# The strain along [11-20] under uniaxial stress that gives CoPd (WC type) a chosen uniaxial stress

The aim is to find the strain along [11-20] under uniaxial stress at which the uniaxial stress of CoPd (WC type) reaches −5.562 GPa, within 0.500 GPa. Calculations with MEAM in LAMMPS answer this. Runs were possible only at the settings -2.4, -1.2, +1.2 and +2.4 %.

Run one is at +2.4 %, with a result of 3.887 GPa. The value obtained so far is too high. Since more stretching needs more tensile stress, the search moves to −1.2 %. This run gives −2.491 GPa.

A linear estimate from the last two points puts the target near −2.9 %. We run at −2.4 %, the closest setting available. The result is −5.458 GPa. This value meets the target of −5.562 GPa within the tolerance. The search is complete.